This search looks for the biaxial strain in the (001) plane that brings the volume per atom of LiCo3O6 (C2/m) to 10.30 Å³, with a tolerance of 0.04 Å³, using PET-OMat-S calculations run in UPET 0.3.1. The calculations are restricted to the following settings: -2, -1, 0, +1 and +2 %.

At 0 %, the starting point, the result is 10.12 Å³.

Because stretching a crystal usually gives it more volume, a result that is too low tells us which side of the range to try next. We therefore choose +1 % and obtain 10.30 Å³.

The result is close enough to the target of 10.30 Å³, and the search stops after two runs.